To find the thickness of a film with (11-20) faces at which TaNbCN (P3m1) has a work function of 4.09 eV (within 0.01 eV), I ran a series of PBEsol calculations in VASP. Runs are possible at 4.5, 6, 7.5 and 9 Å and at no other settings.

At 7.5 Å, the calculation gives 4.24 eV. That is too high, and a single run does not show which way to go, so the next run was at 9 Å. It gave 4.25 eV. Since the previous step went the wrong way, 6 Å was tried next and gave 4.16 eV. Since the previous step helped but did not suffice, 4.5 Å was tried next and gave 4.09 eV. This meets the target within the tolerance. The search is complete after four runs.